For CsLaSn2O6 (P4/mmm), the strain along [001] under uniaxial stress that brings the minimum direct gap to 2.035 eV within 0.008 eV was sought through calculations with r2SCAN+rVV10 in VASP 6.6.1. The geometries were taken from an earlier relaxation with r2SCAN. Runs are restricted to the settings -1.5, -1, -0.5 and 0 %.

At 0 %, the first calculation yielded 1.982 eV. Since the first run, at the outermost setting, gave too low a value, only one direction was left open. Accordingly, -0.5 % was examined next, and 2.036 eV was obtained. With this, the target was reached to within the tolerance after two runs in total.